### Choosing among crystals that contain hafnium by effective hole mass

Which of 12 crystals that contain hafnium has an effective hole mass of 0.408 mₑ, to within 0.050 mₑ? The effective hole mass is calculated for one candidate at a time, with GLLB-SC in GPAW 26.7.0. The crystal structures had been relaxed with PBE+D3(BJ) before these calculations were carried out. From previous calculations we already know the minimum direct gap of each candidate. These values are collected in the following table.

| candidate | structure | minimum direct gap (eV) |
|---|---|---|
| HfSn4S10 | P-3m1 | 2.6 |
| ZrHf2TiS8 | P2/m | 1.0 |
| HfSe2 | CdI2 type | 2.0 |
| ZrHf3S8 | P-3m1 | 1.8 |
| ZrHfSnSe6 | P3m1 | 1.5 |
| ZrHfSe4 | C2/m | 0.7 |
| HfAsI | P3m1 | 2.6 |
| Hf3Se2S4 | P3m1 | 2.2 |
| HfSn2S6 | C2/m | 1.8 |
| ZrHfSe2S2 | P2/m | 1.3 |
| Hf2TiSe3S3 | P3m1 | 0.7 |
| ZrHfSi2O8 | Amm2 | 6.0 |

For crystals that contain hafnium, previous calculations suggest that the minimum direct gap and the effective hole mass tend to rise together. We choose the next candidate on that basis.

First, ZrHfSi2O8 is calculated, giving an effective hole mass of 1.563 mₑ. The value lies above the target, and the next choice is therefore HfSn4S10, with a smaller minimum direct gap of 2.6 eV. Its result is 1.228 mₑ. The result is above the target, so we move to a crystal with a smaller minimum direct gap. We choose ZrHf2TiS8 (1.0 eV), which gives 0.643 mₑ. To bring the value down, we pick a crystal with a smaller minimum direct gap: ZrHfSe4, at 0.7 eV. This gives 0.414 mₑ. As this falls within the tolerance, the search ends with this crystal, after four runs in total.